For Y2HfO5 (Cmcm), the biaxial strain in the (001) plane is varied until the volume per atom is 15.4 Å³ within 0.1 Å³. All runs use PET-OMat-S in UPET. Calculations can be run at -1.2, 0, +1.2 and +2.4 % only.

A first run at 0 % yields 15.7 Å³. The current value is too high. It is known that stretching a crystal usually gives it more volume. The next setting is therefore -1.2 %, giving 15.4 Å³. That is close enough to the target, so the search stops here.